We look for a crystal with an effective electron mass of 0.357 mₑ, within 0.010 mₑ. There are 9 crystals that contain tin to choose from. Each candidate is calculated on its own, with PBE in CP2K.

The table below shows the band gap for each candidate. These values come from earlier calculations.

| candidate | structure | band gap (eV) |
|---|---|---|
| SnSiO4 | P2_1/c | 1.58 |
| HfSiGeSnO8 | Cmm2 | 1.69 |
| HfCd4SnO8 | P2/m | 0.84 |
| Ti3Sn3N8 | P-6 | 1.44 |
| Ca2ZrSnO6 | P4/mmm | 2.27 |
| HfSn3C4 | P-43m | 1.95 |
| Sc2SiSnO7 | Cm | 3.83 |
| ZnSnO2 | Cm | 1.05 |
| CdSi2SnO7 | C2 | 2.41 |

Which candidate comes next? For crystals that contain tin, earlier results help. A larger band gap there mostly means a larger effective electron mass. For Ca2ZrSnO6, the first candidate, the effective electron mass is 0.303 mₑ. This falls short. We try CdSi2SnO7, with a larger band gap of 2.41 eV. It gives 0.355 mₑ. This value is close enough to 0.357 mₑ. We have found our crystal.